# Screening crystals of space group P-3m1 by their maximum zone-centre phonon frequency without LO shift

Our task is to find a crystal. It should have a maximum zone-centre phonon frequency without LO shift of 285.61 cm⁻¹, within 20.00 cm⁻¹. The candidates are 9 crystals of space group P-3m1, and we calculate them one by one with PET-OMAD-S in UPET. Here is a table of the volume per atom for all candidates. The values come from earlier calculations.

```
candidate     volume per atom (Å³)
YSc2N3                       12.17
Ti3Ta3Cu2Ru4                 14.69
ZrTa5C6                      11.19
Pd3Si2                       14.76
AlGa2Bi3                     25.27
YScInN3                      12.63
Ca2TiNbSe6                   23.61
ScIn2N3                      12.09
Sn3Te2Se                     29.34
```

We can use earlier results for crystals of space group P-3m1. In these, a larger volume per atom usually comes with a lower maximum zone-centre phonon frequency without LO shift. So the volume per atom helps us choose.

We start with YSc2N3. The calculation gives 632.91 cm⁻¹. The target is lower than this. We move to a crystal with a larger volume per atom. That is Ca2TiNbSe6, at 23.61 Å³. The result is 297.70 cm⁻¹. This is the crystal we were looking for. The search stops here.